## Pressure and the lattice parameter a of Na4SiGeO6 (Cm)

For Na4SiGeO6 (Cm), the pressure is varied until the lattice parameter a lies within 0.010 Å of 5.966 Å. The lattice parameter a at each setting is calculated with PET-OMat-S in UPET 0.3.1. Runs are available only at 0, 3, 6 and 9 GPa.

The first run, at 0 GPa, gives 6.234 Å.

Because pressure usually shortens the lattice parameters, a value that is too high calls for a move toward 3 GPa. That run gives 6.135 Å.

A linear estimate from the last two runs puts the target near 8.1 GPa. The closest setting available is 9 GPa, and it yields 5.971 Å.

This is within the tolerance, and the search ends.